Search over biaxial strain in the (001) plane for a target density of SrCaTi2O6 (Amm2)

The aim is to find the biaxial strain in the (001) plane at which SrCaTi2O6 (Amm2) has a density of 4.595 g/cm³ to within 0.009 g/cm³. Each run is an r2SCAN+D3(BJ)-ATM calculation in the unnamed plane-wave code. Calculations are available only at -3, -2, -1 and 0 %.

We start at 0 % and obtain 4.542 g/cm³.
The current value is too low. It is known that stretching a crystal usually lowers its density. Accordingly, −2 % comes next and yields 4.658 g/cm³.
The last two runs, joined by a straight line, point to about −0.9 %. At −1 %, the nearest setting available, the result is 4.600 g/cm³.
The tolerance is met, and the search concludes.